A screen of sheets that contain tellurium by interlayer binding energy

The target is an interlayer binding energy of 0.23 J/m², within 0.01 J/m². There are 11 sheets that contain tellurium to choose from. Candidates are calculated one by one, using LDA in SIESTA. For each candidate, the layer spacing has already been calculated. The values are collected below.

| candidate | form | layer spacing (Å) |
|---|---|---|
| WTeS | turned 180°, S over W | 6.4399 |
| InTe | turned 180°, Te over a hollow | 8.4664 |
| SnBiSbTe4 | turned 180°, Te over Te | 14.8971 |
| Ga2TeSe | parallel, Te over Ga | 8.0502 |
| ScSbTe3 | turned 180°, Te over a deeper Te | 10.1037 |
| Bi2TeSe2 | parallel, Se over Se | 10.6906 |
| CoTe2 | parallel, Te over Te | 5.8811 |
| ScBiTeSe2 | turned 180°, Te over Bi | 9.7152 |
| PtTe | parallel, Te over Te | 7.2841 |
| Cr2TeSe2 | parallel, Te over a deeper Se | 8.8519 |
| MoTeS | parallel, Te over Mo | 6.4592 |

Earlier results for sheets that contain tellurium show a trend. Those with a larger layer spacing mostly have a lower interlayer binding energy. This guides the choice. The search begins with SnBiSbTe4. The interlayer binding energy is 0.13 J/m². The value is too low. The next crystal, Bi2TeSe2, has a smaller layer spacing: 10.6906 Å. It gives 0.13 J/m². This lies below the target. A smaller layer spacing should help. InTe is taken next, with a layer spacing of 8.4664 Å. The result is 0.23 J/m². The search ends here. This crystal is the one sought.